**Screening of crystals of space group P3m1 for minimum direct gap**

Which of 10 crystals of space group P3m1 has a minimum direct gap of 1.60 eV, within 0.04 eV? To answer this, the minimum direct gap is calculated for one candidate at a time with AM05 in Elk 10.4.9. For the relaxation of the structures, which was done first, PBEsol was used.

The mean atomic mass is already known for every candidate and is listed below.

```
candidate  mean atomic mass (u)
Ag2PbAsI                 124.95
AlInAsP                   61.92
AlGa2AsP2                 50.55
Si3Ge                     39.22
GaAlP2                    39.66
InAlSb2                   96.33
TiSiC2                    24.99
Al3SbAsP                  51.43
SiC                       20.05
Al3InN4                   31.47
```

Earlier results for crystals of space group P3m1 show that those with a higher mean atomic mass mostly have a smaller minimum direct gap, and this guides the choice.

Calculation begins with AlGa2AsP2, which gives 1.48 eV.

Too low a result leads to GaAlP2, a candidate with a lower mean atomic mass (39.66 u). The calculation gives 1.60 eV.

That crystal meets the target of 1.60 eV, and the search stops here.